Target volume per atom in crystals that contain oxygen

Goal: find, among 9 crystals that contain oxygen, a crystal whose volume per atom is within 0.20 Å³ of 14.13 Å³. The volume per atom of each candidate is calculated separately with PET-OMat-S in UPET 0.3.1.

Known values of mean atomic mass for all candidates:

| candidate | structure | mean atomic mass (u) |
|---|---|---|
| Mg2ZnO3 | P3m1 | 27.0 |
| Ba2LaNi3O7 | Pmmm | 54.0 |
| LaYGa2O6 | P4/mmm | 46.3 |
| Mg2Zn3CdO6 | P3m1 | 37.8 |
| CrInFeO4 | R3m | 41.0 |
| FeRuSb2O6 | R3 | 49.6 |
| BaCoSeO | Cmcm | 72.8 |
| CrFeO3 | R3c | 31.2 |
| Li2FeCoO4 | P2/m | 24.1 |

For crystals that contain oxygen, earlier results indicate that the volume per atom is mostly larger where the mean atomic mass is higher. The choice of candidates follows this trend. The first candidate is CrFeO3, with a volume per atom of 10.43 Å³. Too low. Next is FeRuSb2O6, whose mean atomic mass is higher at 49.6 u. Result: 13.29 Å³. The last two results, on a straight line, place the target near a mean atomic mass of 55.0 u. We take Ba2LaNi3O7, the closest of the rest at 54.0 u, and obtain 14.35 Å³. With three runs completed, the results and the guiding rule narrow the mean atomic mass of the wanted crystal to the range from 49.6 u to 54.0 u. The candidate list contains no untried crystal in this range, so the search ends here. The nearest result was 14.35 Å³, for Ba2LaNi3O7.